**Screening indium vacancies for a chosen defect formation energy**

We search 11 indium vacancies for a defect formation energy of 5.57 eV, within 0.20 eV, calculating one candidate after another with SevenNet-l3i5 in SevenNet. The table shows the outward shift of the neighbours of every candidate, taken from earlier calculations.

\begin{tabular}{lrrr}
\hline
candidate & crystal structure & defect & mean outward shift of neighbours (Å) \\
\hline
ScInO3 & R-3 & In vacancy, cell of 39 atoms & 0.2 \\
Al2InN3 & P3m1 & In vacancy (site 1 of 2), cell of 35 atoms & 0.0 \\
InAg6Sn & P4/mmm & In vacancy, cell of 31 atoms & 0.0 \\
Ga3InO6 & R3 & In vacancy, cell of 39 atoms & 0.1 \\
AlInCu2O4 & P-3m1 & In vacancy, cell of 31 atoms & 0.1 \\
In5AsP4 & R3m & In vacancy (site 5 of 5), cell of 29 atoms & -0.2 \\
BaSrIn2O5 & Cc & In vacancy (6-fold site), cell of 35 atoms & 0.2 \\
Ga2InN3 & P3m1 & In vacancy (site 2 of 2), cell of 35 atoms & 0.1 \\
In6SbP5 & Cm & In vacancy (site 6 of 6), cell of 35 atoms & -0.2 \\
AlInCdO4 & R3m & In vacancy, cell of 27 atoms & 0.2 \\
YScInN3 & P3m1 & In vacancy, cell of 23 atoms & 0.1 \\
\hline
\end{tabular}

We can use what is known for indium vacancies. In earlier results, those with a larger outward shift of the neighbours mostly had a higher defect formation energy, so that is how we pick.

For the In vacancy in In6SbP5, the first candidate, the defect formation energy is 2.65 eV.

That is too low, so the next pick has a larger outward shift of the neighbours: the In vacancy in Al2InN3, at 0.0 Å. It gives 5.49 eV.

This is the crystal we were after, found after two runs.